For SrTi2PbO6 (P4/mmm), the strain along [001] under uniaxial stress is changed until the volume per atom is 11.85 Å³, within 0.01 Å³. All runs are done with PET-MAD-S 1.6 in UPET. Only the values -3, -2, -1 and 0 % can be sampled in the calculations.

A first run at 0 % yields 12.02 Å³.
The last value was too high. It is known that stretching a crystal usually gives it more volume. This points to -1 % as the next setting. The run gave 11.96 Å³.
The last two runs, joined by a straight line, point to about -2.8 %. At -3 %, the nearest available setting, the result is 11.85 Å³.
This result lies close enough to the target of 11.85 Å³. The search stops after three runs.